## Identification of a crystal with a given work function among films with (001) faces that contain germanium

The target is a work function of 4.578 eV, with a tolerance of 0.010 eV, and the candidates are 10 films with (001) faces that contain germanium. Their work function is calculated individually with r2SCAN in VASP. From earlier calculations, the mean nearest-neighbour distance of the candidates is as follows.

\begin{tabular}{lrrr}
\hline
candidate & crystal structure & film & mean nearest-neighbour distance (Å) \\
\hline
Ni2SiGe(001) & P2\_1/m & 17.0 Å & 2.289 \\
NiRuSiGe(001) & P2\_1 & 13.9 Å & 2.373 \\
TiGe2(001) & Fddd & 13.1 Å & 2.614 \\
Co2SiGe(001) & P2\_1 & 13.5 Å & 2.290 \\
PtRuSiGe(001) & P2\_1 & 14.8 Å & 2.373 \\
GeC(001) & rock salt & 19.5 Å & 2.141 \\
TiTa2Si3Ge3(001) & C2 & 20.0 Å & 2.595 \\
HfTa2Ge6(001) & C222 & 13.7 Å & 2.667 \\
Ru2SiGe(001) & P2\_1 & 14.3 Å & 2.401 \\
HfGe2(001) & Cmcm & 5.6 Å & 2.628 \\
\hline
\end{tabular}

In earlier results for films with (001) faces that contain germanium, the mean nearest-neighbour distance and the work function mostly move in opposite directions, a larger mean nearest-neighbour distance corresponding to a smaller work function. This trend directs the search.

1. The first calculation, for GeC(001), yields a work function of 4.608 eV.
2. This is too high, so a crystal with a larger mean nearest-neighbour distance is taken next: Ni2SiGe(001), with a mean nearest-neighbour distance of 2.289 Å. It gives 4.587 eV.

This crystal is therefore the one sought, and the search ends.